### A wanted Fermi velocity sought among crystals of two elements

To identify which of 11 crystals of two elements reaches a Fermi velocity of 5.598 ×10⁵ m/s, within 0.300 ×10⁵ m/s, the candidates are calculated in turn with WC+SOC in FLEUR. Prior to these calculations, the structures had been relaxed with r2SCAN.

The table below gives the mean atomic mass, which is known beforehand for each candidate.

| candidate | structure | mean atomic mass (u) |
|---|---|---|
| InAg3 | Cu3Au type | 110 |
| CuAg2 | I4/mmm | 93 |
| WC | WC type | 98 |
| NbP | WC type | 62 |
| CuRh2 | I4/mmm | 90 |
| AuSn | NiAs type | 158 |
| InNi | CsCl type | 87 |
| CdO | rock salt | 64 |
| NiRu | P4/mmm | 80 |
| InCu3 | Cu3Au type | 76 |
| NbN | NiAs type | 53 |

For crystals of two elements, a higher mean atomic mass has mostly been found together with a higher Fermi velocity. The next candidate is chosen on this basis. A Fermi velocity of 2.293 ×10⁵ m/s is obtained for the first candidate, CdO. As the value is too low, CuRh2 is calculated next, its mean atomic mass being higher at 90 u. The result is 3.088 ×10⁵ m/s. The result falls short of the target, and a candidate with a higher mean atomic mass is therefore chosen, namely InAg3 (110 u). It yields 12.285 ×10⁵ m/s. From a linear estimate through the last two results, the target corresponds to a mean atomic mass of about 95 u. The closest remaining candidate is CuAg2, with 93 u, which yields 10.432 ×10⁵ m/s. The search ends without a match. The mean atomic mass of the wanted crystal is placed between 90 u and 93 u by the results so far and by the rule that guided the search. None of the candidates not yet tried lies in that range. Closest was CuRh2, at 3.088 ×10⁵ m/s.